We calculate the film height of VClO (single layer) with SevenNet-l3i5 in SevenNet at several values of the biaxial strain in its plane, and stop when it reaches 5.234 Å within 0.010 Å. We restrict the search to -2.4, -1.2, 0, +1.2 and +2.4 %, since the setup allows runs at these settings only.

We begin with a run at 0 %, which gives 5.300 Å.

We are above the target, but one result cannot show the direction. A second run at +1.2 % gives 5.239 Å.

The result matches 5.234 Å within the tolerance, and the search stops after two runs.